**Screening of crystals that contain silver for a target band gap**

A band gap of 4.39 eV, within 0.20 eV, is the target for a search among 14 crystals that contain silver. Each candidate is calculated in turn with r2SCAN in GPAW.

Known values of mean atomic mass for all candidates are given in the following table.

| candidate | structure | mean atomic mass (u) |
|---|---|---|
| Ag2AuSn3 | P6_3/mmc | 128 |
| GaAgTeSe | Cm | 96 |
| Ga2AgAsSeS | C222_1 | 72 |
| In2NiAgAu | P3m1 | 119 |
| Cs2AgAuCl6 | I4/mmm | 78 |
| Ag2GePbO4 | Ama2 | 70 |
| Na2AgSbBr6 | Fm-3m | 76 |
| Rb2YAgCl6 | Fm-3m | 58 |
| AlAgTeS | Pmm2 | 74 |
| ScAgGe | P-62m | 75 |
| AgSn | P3m1 | 113 |
| K2YAgBr6 | Fm-3m | 75 |
| AlAgTeS | C2 | 74 |
| SrAgSF | P4/nmm | 62 |

Earlier results for crystals that contain silver show that those with a higher mean atomic mass mostly have a smaller band gap. For crystals that contain silver, this is used to guide the choice.

1. The search starts with Ga2AgAsSeS, which gives 0.53 eV.
2. With the result too low, Rb2YAgCl6 is calculated next, as its mean atomic mass of 58 u is lower. The value obtained is 4.27 eV.

The crystal sought is thereby found, and no further candidates are examined.